Which of 12 crystals that contain tantalum has a density of states near the Fermi level of 0.40 states/eV per atom, within 0.03 states/eV per atom? We calculate the density of states near the Fermi level one candidate at a time with r2SCAN in VASP. All crystal structures used here come from an earlier relaxation with PBEsol. Below, every candidate appears with its known mean atomic mass.

| candidate | mean atomic mass (u) |
|---|---|
| TaNbMn4 (F-43m) | 82 |
| TaNb4N5 (C2/m) | 62 |
| ZrTa (P-3m1) | 136 |
| TaWC (P3m1) | 126 |
| Ta3Nb3Sn2 (Pmm2) | 132 |
| ZrTaC2 (P4/mmm) | 74 |
| LaTaZn2N4 (I-4m2) | 63 |
| Ta2Co5Ir (Amm2) | 106 |
| TaWMoN3 (R3) | 84 |
| TiTaNb2Ru4 (Amm2) | 102 |
| TiTaGe2 (Pmm2) | 94 |
| Ta3W2Si2C3 (R3m) | 100 |

Guiding the search is a trend seen earlier in crystals that contain tantalum, whose members with a higher mean atomic mass mostly show a higher density of states near the Fermi level. First up is TaNbMn4: 0.76 states/eV per atom. Above target, so we choose a lower mean atomic mass. TaNb4N5 (62 u) gives 0.38 states/eV per atom. The search is therefore over: this crystal meets 0.40 states/eV per atom.